This memo tracks a search on ZnAgPt2 (Pmmm). The biaxial strain in the (100) plane is varied until the mean nearest-neighbour distance is 2.695 Å within 0.002 Å. All runs use r2SCAN in the unnamed plane-wave code. Results can be obtained only for -2, -1, 0, +1 and +2 %.

Start at 0 %. Result: 2.713 Å. Current result: too high. From physics, stretching a crystal usually moves its atoms apart. So the search moves to −1 %. Result: 2.704 Å. By a straight line through the last two results, the target lies at about −2.0 %. Closest setting: −2 %. It gives 2.695 Å. That meets the target of 2.695 Å within the tolerance. No further runs are needed.